The aim is to determine the thickness of a film with (110) faces for which VFe (CsCl type) attains a net spin moment per atom of 0.24 μB, within a tolerance of 0.01 μB. The calculations are carried out in GPAW with PBEsol. Calculations are available only at the following settings: 4, 8, 12 and 16.1 Å.

The first run, at 4 Å, gives 0.02 μB. At the extreme setting used first, the value was too low. This leaves only the settings on one side to be tried. The run at 8 Å gives 0.06 μB. The last step moved the value in the right direction but not far enough, so the next run is made further on, at 12 Å. It gives 0.20 μB. Although the last step brought the value closer to the target, it was insufficient, and a run at 16.1 Å, further along, follows. It yields 0.24 μB. This is close enough to the target of 0.24 μB to satisfy the tolerance. The search therefore ends, having required four runs.